At which share of Sc replaced by Al does the band gap of ScN (rock salt) come to 0.438 eV, within 0.200 eV? Runs with r2SCAN in the unnamed plane-wave code were made to find out. The set of settings was fixed in advance at 0, 25, 50, 75 and 100 %, so runs could be made at these values only.

At 75 %, the first run gave 2.581 eV.

The value was too high. With only one run, the direction was unknown, so a second run followed at 50 %, giving 1.130 eV.

Still short of the target after a step in the right direction, the search continued to 25 %. It gave 0.807 eV.

The right way, but not far enough: a run at 0 %, further along, gave 0.329 eV.

With this the target was reached within the tolerance. The search took four runs in total.